This example shows how to search for the biaxial strain in the (110) plane that brings the strain normal to the plane of BaSrTi2O6 (P4mm) to 0.86 %, within 0.10 %. Each run is a PBEsol calculation in Quantum ESPRESSO. Runs are possible at -2, -1, +1 and +2 %, and at no other settings in between or beyond these.

At -1 %, the first run comes out at 0.59 %.

So far the value is too low. Since a crystal that is stretched in a plane usually gets thinner across it, the next setting to try is -2 %, which gives 1.21 %.

Between the neighbouring settings -2 % and -1 %, the result passes the target of 0.86 %, yet neither lands within the tolerance. The search therefore ends without a match. The nearest result is 0.59 %, for -1 %, and interpolating in a straight line puts the target at about -1.4 %.